# Choice of uniaxial strain along z to reach a specified shortest interatomic distance for TiSi2 (Fddd)

This section determines, by r2SCAN calculations in the unnamed code, the uniaxial strain along z that brings the shortest interatomic distance of TiSi2 (Fddd) to 2.537 Å with a tolerance of 0.001 Å. Runs may be carried out at -0.66, 0, +0.8 and +1.07 %, and at no other settings.

Starting at 0 % yields 2.520 Å.

The value so far is too low. Since stretching a crystal usually moves its atoms apart, the next setting lies on the side this indicates, and +1.07 % gives 2.537 Å.

With this the target of 2.537 Å is met to within tolerance, and no further runs are needed.